Calculations with r2SCAN in VASP 6.6.1 are used to determine the strain along [11-20] under uniaxial stress at which the volume per atom of CaAgAs (P6_3/mmc) comes to 22.473 Å³, within a tolerance of 0.010 Å³. In answering it, we can draw only on calculations at 0, +1, +2 and +3 %, the settings at which runs are possible.

At 0 %, the initial run gives a value of 22.383 Å³. The result up to this point is too low. It is known that stretching a crystal usually gives it more volume, so the setting has to be shifted accordingly, and with +1 % the calculation gives 22.473 Å³. The result is close enough to the target value of 22.473 Å³ to fall within the tolerance, and the search is complete after two runs.